# Finding the biaxial strain in the (0001) plane that gives MoSeS (P3m1) a target strain normal to the plane

We look for the biaxial strain in the (0001) plane at which MoSeS (P3m1) has a strain normal to the plane of 1.231 %, within 0.100 %, using PBE+D3(BJ) calculations in GPAW. Calculations are available only at the following settings: -3, -1.5, +1.5 and +3 %.

Starting at -1.5 %, the run gives 0.575 %.
The value so far is too low. Since a crystal that is stretched in a plane usually gets thinner across it, the next run moves to -3 %, which gives 1.169 %.
This lies within the tolerance of the target, so the search ends after two runs.